### Reaching a chosen density in Ba2SrTi3O9 (Pm) by adjusting biaxial strain in the (001) plane

Calculations with PET-MAD-S 1.6 in UPET 0.3.1 are used to determine the biaxial strain in the (001) plane at which the density of Ba2SrTi3O9 (Pm) comes to 5.606 g/cm³, within a tolerance of 0.007 g/cm³. Runs can be made at -1.6, -0.8, 0, +0.8 and +1.6 %, but not at values in between or beyond these.

Starting at 0 %, we obtain 5.688 g/cm³. The result up to this point is too high. It is known that stretching a crystal usually lowers its density, so the setting has to be shifted accordingly, and with +0.8 % the calculation gives 5.648 g/cm³. The linear estimate based on the two most recent runs is about +1.64 %. Since +1.6 % is the nearest setting available, we calculate there and find 5.610 g/cm³. This meets the target of 5.606 g/cm³ within the tolerance, and so the search is finished.